Calculations with r2SCAN in the unnamed code are used to identify which of 13 crystals of four elements reaches a formation energy of −2.78 eV/atom, within 0.10 eV/atom, by taking the candidates one at a time.

Below, the candidates are listed together with their mean atomic mass, which is already known.

```
candidate    structure  mean atomic mass (u)
TiSi2GeO8           C2                 25.39
Na4WMoO8         F-43m                 35.70
Zn3SiGe2P6          C2                 46.28
YbTiWO6           P4mm                 55.64
Ga3InSb2P2         R3m                 78.68
In5AsP2N2           Cm                 73.90
Cs3LaLu2S6        C2/m                 90.00
LiGa3As2Se2      P-4m2                 65.49
Zr2TaWN2          P4mm                 95.88
TlBAsP             R3m                 80.27
Mg2CdHg3O6        C2/m                 71.57
NiCuAg4Sb2        Pmm2                 99.65
Si2GeSnO8         Cmmm                 31.29
```

In earlier results for crystals of four elements, a higher mean atomic mass has mostly been accompanied by a higher formation energy. We use this trend to decide which of the candidates to examine.

The search begins with Si2GeSnO8, which yields −2.26 eV/atom. Since the value lies above the target, we turn to a crystal with a lower mean atomic mass, namely TiSi2GeO8 with 25.39 u, and obtain −2.72 eV/atom. This crystal is therefore the one the search was looking for.